At what biaxial strain in the (001) plane does the density of Nb2VN3 (C2/m) come to 7.508 g/cm³ within 0.020 g/cm³? I determined this with r2SCAN calculations in VASP 6.6.1. The available runs cover 0, +1, +2 and +3 % and nothing in between.

My first calculation is at +3 %. It gives 7.415 g/cm³. At this point the value was too low, and it is known that stretching a crystal usually lowers its density. Following that, I tried +1 %, which gave 7.619 g/cm³.

By a linear estimate from the last two runs, the target lies near +2.1 %. I run the closest available setting, +2 %, and get 7.516 g/cm³. This lies close enough to the target of 7.508 g/cm³, and I stopped after three runs.